The task is to find which of 14 crystals of space group R-3m has a transverse speed of sound of 1.568 km/s, within 0.100 km/s. The transverse speed of sound is calculated with PBEsol in VASP 6.6.1, one candidate at a time.

The following table gives, for each candidate, the volume per atom obtained in earlier calculations.

| candidate | volume per atom (Å³) |
|---|---|
| KYSe2 | 28.148 |
| TlBiS2 | 26.139 |
| Bi4Te2Se | 32.296 |
| ScGaIn2N4 | 11.454 |
| BaPbF6 | 15.832 |
| NaPt2S3 | 20.315 |
| YZrN2 | 12.851 |
| ScAuO2 | 13.597 |
| Mg3ZnSe4 | 19.757 |
| ZrHf | 21.864 |
| Ca2AuBrO2 | 19.449 |
| LiAgH2 | 10.121 |
| AlInCu2O4 | 11.764 |
| SiC | 10.927 |

Among crystals of space group R-3m, a larger volume per atom has mostly gone together with a lower transverse speed of sound in earlier results, and the search makes use of this.

The search starts with Ca2AuBrO2. Its transverse speed of sound is 2.024 km/s. The result lies above the target. We therefore turn to a crystal with a larger volume per atom, namely ZrHf (21.864 Å³), and obtain 1.921 km/s. Joining the last two results by a straight line, we expect the target at a volume per atom of about 30.141 Å³. Among those left, KYSe2 (28.148 Å³) is nearest and gives 2.437 km/s. Contrary to the rule of thumb, KYSe2 lies further from the target. Evidently the volume per atom is not the whole story, and we continue. Since the value is too high, the next candidate is Bi4Te2Se, with a larger volume per atom of 32.296 Å³. Its result is 1.630 km/s. Its result lies within the tolerance of the target, so this is the crystal sought, found after four runs.